Finding the share of Ga replaced by Al at which Ga3Tl3TeSe5 (Cm) has the desired density

For Ga3Tl3TeSe5 (Cm), the share of Ga replaced by Al is sought at which the density equals 6.1 g/cm³ to within 0.1 g/cm³. The calculations use r2SCAN+D3(BJ) in the unnamed code. Runs may be made at 0, 33.3, 66.7 and 100 %. No other settings are possible.

The first run, at 33.3 %, gives 6.3 g/cm³. The value is too high, but a single run does not indicate the direction. A second run at 100 % gives 5.8 g/cm³. By a linear estimate from the last two runs, the target lies near 60 %. The closest available setting, 66.7 %, gives 6.1 g/cm³. This is within the tolerance, and the search ends here.